# Dependence of the volume per atom of TiSn2Se4S2 (P3m1) on strain along [11-20] under uniaxial stress

The aim is to find the strain along [11-20] under uniaxial stress at which the volume per atom of TiSn2Se4S2 (P3m1) reaches 22.92 Å³, within 0.02 Å³. Calculations with PBE+D3(BJ) in GPAW 26.7.0 are used to answer this. Runs can be carried out at -2, -1, 0, +1 and +2 %, and at no other settings.

Starting at -2 %, the calculation returns 22.70 Å³.

Given that stretching a crystal usually gives it more volume, and that the present value is too low, the setting 0 % follows. Its result is 22.93 Å³. Since the target of 22.92 Å³ is met within the tolerance, the search stops here.